Which biaxial strain in the (100) plane gives Al3Ga3In2N8 (Pm) an in-plane stress of 1.649 GPa? We accept any result within 0.300 GPa. To find out, we run PBEsol calculations in VASP 6.6.1. Only the following settings can be chosen for a run: -1, -0.5, +0.5 and +1 %.

Our starting point is +1 %. There the calculation gives 2.954 GPa.

The current value is too high. Here the physics helps, since more stretching needs more tensile stress. The next setting is therefore +0.5 %. It gives 1.490 GPa.

This value lies within the tolerance. The search ends after two runs.

For a finer answer, interpolate between the runs. This gives about +0.554 % for exactly 1.649 GPa.